We search among 15 crystals of space group P-6m2 for one with a Young's modulus of 43.6 GPa. A difference of 9.0 GPa is allowed. Each candidate is calculated in turn with MACE-MPA-0 in MACE 0.3.16. For each candidate, earlier calculations provide the volume per atom. The following table collects them.

```
candidate   volume per atom (Å³)
Ni2Pt2SiGe                13.318
GaInPt4                   16.277
AlGaIn2O6                 11.628
Sc2ZnSnO6                 12.525
Sc2Se2S                   25.451
NbCo6Mo                   11.873
Y2Se2S                    30.371
ZnIn2SiO6                 12.215
Na6SiSe                   26.578
Co4GeSn                   12.709
TiTa6SiC4                 13.186
Al2Ni7Pb2                 14.263
TiNbCo6                   12.069
Li3Ga2Ag3                 16.399
Co4WMo3                   13.173
```

Earlier results for crystals of space group P-6m2 show a pattern. Those with a larger volume per atom mostly have a lower Young's modulus. We use this to choose the next candidate.

1. Our first choice is AlGaIn2O6. The calculated Young's modulus is 201.2 GPa.
2. This lies above the target. So we move to a larger volume per atom. Sc2Se2S has 25.451 Å³ and gives 52.2 GPa.

It is within the tolerance, so the search ends with this crystal.